# Which of the crystals that contain niobium has the required Young's modulus?

Here we search 14 crystals that contain niobium for a Young's modulus of 327 GPa, allowing 10 GPa either way. Every calculation is a PET-OMat-S run in UPET 0.3.1, made for one candidate before moving on. From earlier calculations, the formation energy of each candidate is already known, as listed below.

\begin{tabular}{lrr}
\hline
candidate & structure & formation energy (eV/atom) \\
\hline
Ta3NbAsP3 & Cm & -0.8378 \\
TiTaNb2Co4 & Amm2 & -0.1882 \\
HfTa4NbC4 & C2/m & -0.7075 \\
ZrNbW2N4 & Pmm2 & -0.7578 \\
KNbH3 & cubic perovskite & 0.1392 \\
TiNbInC & P-6m2 & -0.5933 \\
Ta3NbW4 & Pmmm & -0.0631 \\
NbVN2 & Fdd2 & -1.1287 \\
Nb2NiWMo4 & P4/mmm & 0.0744 \\
Nb2NiWMo4 & P4/nmm & 0.0809 \\
Ti2NbVCr2N6 & P-3m1 & -1.0626 \\
Nb2Mo2SeS5 & Pm & -0.8487 \\
TiNbAl2Co4 & P-4m2 & -0.2972 \\
TaNbN2 & Pmma & -1.0890 \\
\hline
\end{tabular}

In earlier results for crystals that contain niobium, those with a higher formation energy have mostly had a lower Young's modulus, so we choose candidates with this in mind.

For the first candidate, TiNbAl2Co4, we obtain a Young's modulus of 95 GPa.

The result is below the target. The next candidate should have a lower formation energy, and TaNbN2, at -1.0890 eV/atom, gives 453 GPa.

From a linear estimate, a formation energy of about -0.8103 eV/atom should hit the target. Of the remaining crystals, Ta3NbAsP3 is closest at -0.8378 eV/atom, and its result is 271 GPa.

A linear estimate from the last two results points to a formation energy of roughly -0.9151 eV/atom. Among those not yet tried, Nb2Mo2SeS5 lies nearest with -0.8487 eV/atom, and we obtain 129 GPa.

This result for Nb2Mo2SeS5 runs against the rule of thumb, showing that other things besides the formation energy matter. The search continues. Since the value is too low, we choose Ti2NbVCr2N6, with a lower formation energy of -1.0626 eV/atom, and obtain 326 GPa.

This crystal is therefore the one we wanted, found after five runs.